At which shear strain between [0001] and [11-20] does the minimum direct gap of LaAlO3 (R-3c) reach 5.28 eV, to within 0.02 eV? Calculations with HSE12s in VASP 6.6.1 answer the question. The structures themselves come from an earlier relaxation with r2SCAN. The available runs cover 0, +1.5, +3 and +4.5 % and nothing in between.

At 0 %, the first calculation yields 5.63 eV. An extreme setting was tried first, and the result was too high. The settings on the far side of it do not exist, so the search turns to +3 %. This run gives 5.28 eV. With the target reached within the tolerance, no further runs are needed. In total the search took two runs.